Which of 11 crystals that contain molybdenum has a formation energy of -0.34 eV/atom, within 0.03 eV/atom, was determined by calculating the formation energy of the candidates one by one with r2SCAN+rVV10 in the unnamed code. The table below summarizes the mean atomic mass of the candidates, which was known prior to the search.

| candidate | structure | mean atomic mass (u) |
|---|---|---|
| NbWMo2 | Cmm2 | 117.2 |
| MoSe2 | P6_3/mmc | 84.6 |
| WMoTe4 | C2/m | 131.7 |
| VNi4Mo | Pmmn | 63.6 |
| IrMo | R-3m | 144.1 |
| W3MoTe4Se4 | Pm | 122.8 |
| ReMo3S8 | Pmm2 | 60.9 |
| PtMoS4 | C2/m | 69.9 |
| Cr2WMoSi8 | P-1 | 50.7 |
| Nb3MoS8 | Imm2 | 52.6 |
| Mo2Te3S | Cm | 101.1 |

The choice of the next candidate was based on earlier results for crystals that contain molybdenum, according to which a higher mean atomic mass is mostly accompanied by a higher formation energy. A value of -1.22 eV/atom was obtained for the first candidate, Nb3MoS8. As the value was too low, WMoTe4 was taken next because of its higher mean atomic mass of 131.7 u. A value of -0.20 eV/atom was obtained. A straight line through the last two results put the target at a mean atomic mass of about 120.8 u. Of the candidates left, W3MoTe4Se4 came nearest, at 122.8 u, and gave -0.34 eV/atom. Agreement within the tolerance was thereby obtained, and the search among the crystals was ended after three runs.